Using PBE+D3(BJ) in CP2K, runs at several settings of strain along [0001] under uniaxial stress are made until the uniaxial stress of In2AsP (R3m) lies within 0.1 GPa of 1.0 GPa. Only the following settings are available: -1, -0.5, +0.5 and +1 %.

Starting at -1 %, the result is -0.9 GPa.

Here the value is too low. It is known that more stretching needs more tensile stress, so +0.5 % is chosen next. The run gives 0.5 GPa.

Drawing a straight line through the last two results puts the target at about +1.04 %, so +1 % is run next and gives 0.9 GPa.

This is within the tolerance, so the search ends here.